## Crystals of space group P2 that contain oxygen screened for a given maximum zone-centre phonon frequency without LO shift

The task was to find which of 8 crystals of space group P2 that contain oxygen had a maximum zone-centre phonon frequency without LO shift of 762 cm⁻¹, within 20 cm⁻¹. The maximum zone-centre phonon frequency without LO shift was calculated with SevenNet-0 in SevenNet for one candidate at a time.

For each candidate, the bulk modulus was available from previous calculations. These values are listed here.

| candidate | bulk modulus (GPa) |
|---|---|
| SnCO4 | 70.36 |
| HfSiSn2O8 | 197.98 |
| SiSn2PbO8 | 177.31 |
| Zr3HfO8 | 152.49 |
| AlCuW2O8 | 159.49 |
| InCuW2O8 | 109.63 |
| Y2TaNbO8 | 127.51 |
| SiCO4 | 90.40 |

Among crystals of space group P2 that contain oxygen, earlier results indicated that the maximum zone-centre phonon frequency without LO shift was mostly lower where the bulk modulus was higher. The search was guided by this.

The calculation for the first candidate, InCuW2O8, gave 802 cm⁻¹.

That was too high, so a crystal with a higher bulk modulus came next: Y2TaNbO8, whose bulk modulus was 127.51 GPa. It gave 774 cm⁻¹.

With this result close enough to 762 cm⁻¹, the search among the crystals was complete.